Which of the crystals that contain aluminium has the wanted shear modulus?

Using MACE with MACE-MPA-0, candidates from 11 crystals that contain aluminium are calculated one by one until the shear modulus matches 71 GPa within 3 GPa. The table below lists the formation energy of every candidate, taken from earlier calculations.

```
candidate	structure	formation energy (eV/atom)
AlGaIn4N6	Cm	-0.30
AlCu2Au	Pmmm	-0.18
YAl3N4	Cmmm	-1.18
Al2Ga6As7P	Cm	-0.40
Al2Au	antifluorite	-0.43
TaNbAl2O8	P2	-3.00
Al4Sb2AsP	I-4	-0.33
Al2CoRu	I4_1/amd	-0.63
Al3CoAg2	P3m1	-0.13
LiAlGe	half-Heusler	-0.26
Al8Co3Ni2Cu3	Pmm2	-0.47
```

Among crystals that contain aluminium, earlier results show that a higher formation energy mostly goes with a lower shear modulus. We use this to choose the next candidate. The first candidate is Al4Sb2AsP, with a shear modulus of 32 GPa. That is too low, so the next candidate should have a lower formation energy: YAl3N4, with -1.18 eV/atom. It gives 137 GPa. From a linear estimate based on the last two results, the target lies near a formation energy of -0.65 eV/atom. We take Al2CoRu (-0.63 eV/atom) and get 117 GPa. With the value above the target, Al2Au is chosen for its higher formation energy of -0.43 eV/atom. It yields 48 GPa. The last two results, joined by a straight line, point to a formation energy of about -0.50 eV/atom. Of those left, Al8Co3Ni2Cu3 with -0.47 eV/atom is nearest. It yields 69 GPa. The search among the candidates therefore ends with this crystal, whose result lies within the tolerance.